Finding the biaxial strain in the (001) plane that gives LiSiBO4 (I-4) a chosen band gap

We want to find the biaxial strain in the (001) plane at which LiSiBO4 (I-4) has a band gap of 8.48 eV, give or take 0.01 eV. To get there we run HSE06@PBE calculations in GPAW 26.7.0. The crystal structures were relaxed beforehand with PBEsol, and these calculations start from those structures. Keep in mind that runs are possible only at -0.8, 0, +0.8 and +1.6 %, and at no other setting.

At -0.8 %, our first calculation comes out at 8.54 eV.

Starting at the edge of the available settings gave a value above what we want. Nothing lies past that edge, so the search can only continue inward, with 0 %. That run gives 8.48 eV.

That falls within the tolerance, so we are done.